**Band gap among crystals of space group I-4 that contain oxygen**

The aim is to identify, among 9 crystals of space group I-4 that contain oxygen, a crystal whose band gap is 4.7 eV within 0.1 eV. Calculations with r2SCAN+D3(BJ) in the unnamed code are performed on one candidate at a time.

The volumes per atom of the candidates are known from previous calculations and are given below.

| candidate | volume per atom (Å³) |
|---|---|
| Zr2SiGeO8 | 10.1 |
| LiGeBO4 | 9.9 |
| SrCaZrTiO6 | 12.4 |
| YScV2O8 | 11.0 |
| ZrHfNbVO8 | 10.7 |
| Hf2SiGeO8 | 10.0 |
| Sc2TaVO8 | 10.6 |
| ZrHf2TiO8 | 10.9 |
| ZrHfSiGeO8 | 10.0 |

In crystals of space group I-4 that contain oxygen, a larger volume per atom has usually been associated with a smaller band gap. This observation, limited to crystals of space group I-4 that contain oxygen, guides the order in which candidates are examined. For Hf2SiGeO8, the first candidate, the band gap is found to be 5.3 eV. The value lies above the target. The next candidate is therefore Sc2TaVO8, with a larger volume per atom of 10.6 Å³, and its calculation yields 2.8 eV. According to a straight line through the two most recent results, the target corresponds to a volume per atom of about 10.1 Å³. The candidate closest to this value is Zr2SiGeO8, with 10.1 Å³, and it produces 4.7 eV. This crystal thus satisfies the condition of the search, which ends here.